This search concerns ThSO (P4/nmm). We want its band gap to come to 3.43 eV, within 0.08 eV, by choosing the thickness of a film with (100) faces. Each setting is calculated with TPSS in VASP 6.6.1. The atomic positions and cells had already been relaxed with r2SCAN. The runs are limited to 3.9, 5.9, 7.9 and 9.8 Å.

The first setting tried is 7.9 Å. It yields 2.29 eV. The result is below the target. We do not yet know the direction. A second run at 3.9 Å gives 3.47 eV. The tolerance is met. The search took two runs in total.